At which pressure does the lattice parameter a of BeO (wurtzite) reach 2.65 Å, within 0.01 Å? Calculations with PET-OMAD-S in UPET 0.3.1 answer this. Runs can only be done at 0, 3, 6 and 12 GPa. Nothing in between is available.

Starting at 0 GPa, the calculation returns 2.69 Å. We know that pressure usually shortens the lattice parameters. With the value so far too high, the next setting to try is 6 GPa. It gives 2.67 Å. A straight line through the last two runs reaches the target at about 12.0 GPa. The nearest available setting is 12 GPa, which gives 2.65 Å. The target of 2.65 Å is met within the tolerance, and the search finishes after three runs.

Below, the runs discussed above are listed in the sequence in which they were performed.

| pressure (GPa) | a (Å) |
|---|---|
| 0 | 2.69 |
| 6 | 2.67 |
| 12 | 2.65 |